### Finding the biaxial strain in the (001) plane at which Si2SnO6 (C2) reaches a given volume per atom

In this exercise we look for the biaxial strain in the (001) plane at which Si2SnO6 (C2) has a volume per atom of 13.93 Å³, within 0.03 Å³. The calculations are done with PBEsol in GPAW 26.7.0. Only the settings -1.5, -0.75, 0, +0.75 and +1.5 % are open to calculation, so the search proceeds over this list alone.

The first run, at 0 %, gives 14.11 Å³.
So far the value is too high. Since stretching a crystal usually gives it more volume, the next setting should lie on the side that corrects this, and we therefore try -1.5 %, which gives 13.77 Å³.
From a linear estimate through the last two runs, the target should lie near -0.79 %. The closest setting on offer is -0.75 %, which gives 13.94 Å³.
This falls within the tolerance, and with it the search ends after three runs in all.

All of the runs described above appear in the following table, kept in their original order.

```
strain (%),volume per atom (Å³)
0,14.11
-1.5,13.77
-0.75,13.94
```